The question here is what biaxial strain in the (0001) plane brings the mean nearest-neighbour distance of Na3P (P6_3/mmc) to 2.8596 Å, within 0.0010 Å. Runs with PBEsol in GPAW are used to find it. The data set contains runs for -2, -1, 0, +1 and +2 %, and for no other settings.

At 0 %, the first calculation gives 2.8686 Å. The current value is too high, and stretching a crystal usually moves its atoms apart. The search therefore moves to −1 %, which gives 2.8600 Å. That lies close enough to the target of 2.8596 Å, so no further runs are needed.